**Selecting crystals that contain germanium by their maximum zone-centre phonon frequency without LO shift: a worked example**

Among 12 crystals that contain germanium, we look for a maximum zone-centre phonon frequency without LO shift of 833 cm⁻¹ with a tolerance of 30 cm⁻¹. The maximum zone-centre phonon frequency without LO shift of each candidate is calculated with LDA in the unnamed code, one at a time. The following table gives the bulk modulus of the candidates, taken from earlier calculations.

```
candidate	structure	bulk modulus (GPa)
MnPtGe	P6_3/mmc	165
Si3GeC2	I-4m2	150
Si7Ge3	Cm	90
ScNbSiGeO8	I-4m2	230
SiGe	zinc blende	85
ZnCo6GeC2	P4/mmm	272
CoNiPd2Ge4	Pm	166
Mg8SiGe2Sn	I4/mmm	54
Zn2Ge	antifluorite	80
NbAlSiGeO8	I-4m2	238
LuNbSiGeO8	I-4m2	224
SiGe2SnO8	Cmm2	253
```

For crystals that contain germanium, earlier results give a useful rule: when the bulk modulus is higher, the maximum zone-centre phonon frequency without LO shift is mostly higher too. The choice below follows this rule. The first calculation is for Mg8SiGe2Sn and gives 325 cm⁻¹. The value is short of the target, so a crystal with a higher bulk modulus comes next. For CoNiPd2Ge4, with 166 GPa, the result is 289 cm⁻¹. CoNiPd2Ge4 gives a result further from the target, although the rule of thumb suggested otherwise. Other factors besides the bulk modulus play a role. The search continues. To raise the result, we choose a higher bulk modulus. The candidate ZnCo6GeC2 (272 GPa) gives 821 cm⁻¹. This matches the target of 833 cm⁻¹ within the tolerance, so this crystal is the one we are looking for.